Screening of crystals of space group Pmn2_1 for a set band gap

PBE calculations in VASP 6.6.1 are run one candidate at a time to find which of 10 crystals of space group Pmn2_1 has a band gap of 0.297 eV, within 0.060 eV. Each candidate's formation energy, known from earlier calculations, is given in the following table.

| candidate | formation energy (eV/atom) |
|---|---|
| TaNbAsP | -0.7934 |
| MgZnTe2 | -0.6530 |
| SrTi2PbO6 | -2.7326 |
| MgCoO2 | -1.6482 |
| MgZn3O4 | -1.7458 |
| Cs2InAuI6 | -0.9238 |
| Ni2SiAs | -0.3543 |
| CuAgAs2Te2 | -0.0171 |
| RuAsP | -0.4983 |
| HfPtGe2 | -0.4955 |

For crystals of space group Pmn2_1, earlier results indicate that the band gap is mostly smaller where the formation energy is higher, which informs the choice of candidate.

First, SrTi2PbO6 is calculated, giving 1.936 eV. Too high. Next comes TaNbAsP, whose formation energy is higher at -0.7934 eV/atom, and it gives 0.000 eV. From a linear estimate through the last two results, the target lies near a formation energy of -1.0909 eV/atom. The closest remaining candidate is Cs2InAuI6, at -0.9238 eV/atom, giving 0.328 eV. This meets the target: Cs2InAuI6 gives 0.328 eV, after three runs.